I searched for the biaxial strain in the (0001) plane at which the calculated mean nearest-neighbour distance of Co3NiSi4 (R3) equals 2.3076 Å within 0.0030 Å. All runs used PBE in VASP. I could run the calculations only at the following settings: -3, -1.5, 0, +1.5 and +3 %.

My first calculation was made at 0 % and gave 2.3251 Å. The last result was too high, and because stretching a crystal usually moves its atoms apart, the following run used -3 %. It returned 2.2893 Å. According to a linear estimate, the target lies at about -1.5 %. The run at -1.5 %, as close to this as the settings allow, gave 2.3068 Å. This is within the tolerance, so the search ended there after three runs.